The goal is a crystal with an ionisation energy of 5.6 eV, within 0.1 eV, from among 11 films with (001) faces. Each candidate is computed separately using PBEsol in Quantum ESPRESSO. Values of the band gap from earlier calculations are given below for all candidates.

| candidate | crystal structure | film | band gap (eV) |
|---|---|---|---|
| MgS(001) | – | 10 Å, Mg at the surface | 2.9 |
| ScTaO4(001) | P2/c | 10.2 Å | 3.3 |
| SrZnO2(001) | Pnma | 16.9 Å | 2.0 |
| ZrGeSeO3(001) | – | 10 Å, Se at the surface | 0.3 |
| Sr10H2N5F3(001) | – | 13 Å, H at the surface | 1.3 |
| C(001) | Ia-3 | 6.7 Å, H-capped | 2.6 |
| YVO4(001) | I4_1/a | 5.6 Å | 3.2 |
| Na3PTeS3(001) | – | 14 Å, Te at the surface | 1.6 |
| CdSe2O5(001) | C2/c | 13.1 Å | 3.1 |
| ZrTiO4(001) | C2/m | 12.9 Å | 3.0 |
| PbS(001) | rock salt | 14.7 Å | 0.7 |

In earlier results for films with (001) faces, the band gap and the ionisation energy mostly rise together: a larger band gap comes with a higher ionisation energy. The search uses this.

PbS(001) is calculated first and gives an ionisation energy of 4.3 eV. This is too low, so a crystal with a larger band gap is next: Na3PTeS3(001), with 1.6 eV. It gives 5.6 eV. This crystal fulfils the condition. The search ends after two runs.